Calculations with PBE in Quantum ESPRESSO are used to find the strain along [111] under uniaxial stress that brings the maximum zone-centre phonon frequency without LO shift of AlAs (zinc blende) to 351.1 cm⁻¹, within 0.6 cm⁻¹. Calculations are available only at the following settings: -3, -2, -1 and 0 %.

A first run is made at 0 %. It gives 346.4 cm⁻¹. Since the first run sat at the edge of the available settings and fell short, the next run uses -1 % from the remaining side. The result is 350.9 cm⁻¹. With this value inside the tolerance, the search is complete after two runs.